The aim of this numerical experiment is to find the strain along [001] under uniaxial stress at which the mean nearest-neighbour distance of Fe3Ni2 (C2/m) reaches 2.3740 Å, within 0.0040 Å, using PBEsol calculations in VASP. Within the present set of calculations, the setting can take only the values -2.25, -1.5, -0.75 and 0 %, and values in between are not accessible.

A first calculation at 0 % gives a value of 2.3995 Å. As the current result is too high and stretching a crystal usually moves its atoms apart, the search continues on the side this indicates, with −0.75 %. That run gives 2.3985 Å. The last step went in the right direction but not far enough, so we continue further to −2.25 %, which gives 2.3665 Å. With the target between the outcomes at −2.25 % and −0.75 %, the search moves to −1.5 %, a setting between the two, where the result is 2.3846 Å. No available setting meets the tolerance. The target of 2.3740 Å lies between the results for the neighbouring settings −2.25 % and −1.5 %, but neither comes close enough. The closer of the two is −2.25 %, with 2.3665 Å, and a straight line between the two results reaches the target at about −1.94 %.

Below, the runs are listed one by one in the order in which they were made.

\begin{tabular}{lr}
\hline
strain (\%) & mean nearest-neighbour distance (Å) \\
\hline
0 & 2.3995 \\
-0.75 & 2.3985 \\
-2.25 & 2.3665 \\
-1.5 & 2.3846 \\
\hline
\end{tabular}